## Finding the biaxial strain in the (001) plane that gives Al4GaInAs6 (C222) a chosen band gap

The question for Al4GaInAs6 (C222) is at which biaxial strain in the (001) plane its band gap reaches 0.93 eV, within 0.02 eV. We answer it with LDA calculations in CP2K. These calculations start from structures relaxed with r2SCAN, not with the method used for the properties themselves. The calculations can only be run at the following settings: -1.2, 0, +1.2 and +2.4 %.

At 0 %, the starting point, the result is 1.07 eV. The result is too high, but from one point we cannot yet see the direction. A second run at +1.2 % gives 0.93 eV. With this value inside the tolerance, the search is complete after two runs.